Which of 13 sheets that contain tellurium has a minimum direct gap of 0.30 eV, within 0.04 eV? The minimum direct gap is calculated with LDA in VASP, one candidate at a time.

Values of mean nearest-neighbour distance from earlier calculations are available for all candidates and are shown in the following table.

```
candidate	form	mean nearest-neighbour distance (Å)
In2TeSe	single layer	2.7073
BiSbTe2S	single layer	2.8979
Sn3TeSeS4	single layer	2.6039
WTe2	single layer	2.7015
SnTe	single layer	2.8838
BiSbTeSe2	single layer	2.8507
BiSbTe2Se	2 layers	2.9912
BiSb3Te6	single layer	2.9952
PbSb2Te2Se2	single layer	2.9185
ScSbTe2Se	single layer	2.8505
Bi3SbTe6	single layer	3.0264
SnSb2Te4	2 layers	3.0299
In4TeSe2S	single layer	2.6001
```

Earlier results for sheets that contain tellurium show that those with a larger mean nearest-neighbour distance mostly have a smaller minimum direct gap. This guides the choice of candidates.

For BiSbTe2S, the first candidate, the minimum direct gap comes out at 1.21 eV. The result exceeds the target. Moving to a larger mean nearest-neighbour distance, we take SnSb2Te4 (3.0299 Å), which gives 0.28 eV. With this result the crystal in question is found, after two runs.